# Which biaxial strain in the (010) plane gives PdPt3Te4 (Cm) the wanted mean nearest-neighbour distance

Aim: find the biaxial strain in the (010) plane at which PdPt3Te4 (Cm) has a mean nearest-neighbour distance of 2.613 Å, within 0.001 Å. Calculations with LDA in SIESTA 5.4.2. Settings that can be run are limited to -1, 0, +1 and +2 %.

At +1 % the first run gives 2.616 Å. So far the value is too high. The next run uses -1 %, chosen because stretching a crystal usually moves its atoms apart. It gives 2.610 Å. A straight line through the last two runs reaches the target at about 0.0 %. Nearest available setting 0 %: 2.613 Å. The target was 2.613 Å, and this result is within tolerance. Done.